## The pressure at which CdSnO2 (P4mm) reaches a set lattice parameter c

At which pressure does the lattice parameter c of CdSnO2 (P4mm) come to 4.105 Å, within 0.020 Å? The search answers this with r2SCAN+rVV10 calculations in VASP 6.6.1. Calculations are available only at 0, 1.5, 3 and 4.5 GPa.

The first run is at 0 GPa. It gives 4.410 Å. A result that is too high calls for a change of setting. The change is chosen because pressure usually shortens the lattice parameters. 1.5 GPa is taken next. It yields 4.288 Å. The value moved toward the target but did not reach it. A run further on, at 3 GPa, gives 4.187 Å. A linear estimate gives about 4.2 GPa. The run is made at 4.5 GPa, as close as the settings allow. The result is 4.099 Å. The tolerance is met. The search took four runs in total.